Our question is which of 14 crystals that contain silver has a bulk modulus of 233.05 GPa, allowing a tolerance of 5.00 GPa. We calculate the bulk modulus with PET-OMat-S in UPET 0.3.1, one candidate after another. Earlier calculations have already provided the formation energy for every candidate, as shown in the table below.

| candidate | formation energy (eV/atom) |
|---|---|
| Co5NiAg6 (P3m1) | 0.29 |
| Tl2CuAgSn4P8 (C2) | 0.01 |
| Cu2AgRh (Pmm2) | 0.17 |
| Co10NiAg (P3m1) | 0.10 |
| LaZnAg (P-6m2) | −0.35 |
| AgPt (NiAs type) | −0.05 |
| ZrAg5 (F-43m) | 0.07 |
| Na2In3AgS6 (C2/m) | −0.71 |
| Li2CdAg (F-43m) | −0.25 |
| NiCuAgSn (Pmn2_1) | 0.00 |
| Ag3Au2Pt (C2) | −0.05 |
| CoCuAgMo (F-43m) | 0.41 |
| Al2AgSn2Sb (P-6m2) | 0.16 |
| Ag2Ir3Ru5 (Cmmm) | 0.40 |

Earlier results for crystals that contain silver show that those with a higher formation energy mostly have a higher bulk modulus as well, and we can use this to guide our choice.

We begin with Cu2AgRh, whose bulk modulus comes out as 138.15 GPa. The result is too low. Following our rule, we turn to Ag2Ir3Ru5, which has a higher formation energy of 0.40 eV/atom, and obtain 233.79 GPa. So this is the crystal we were looking for, with a result close enough to 233.05 GPa. The search took two runs.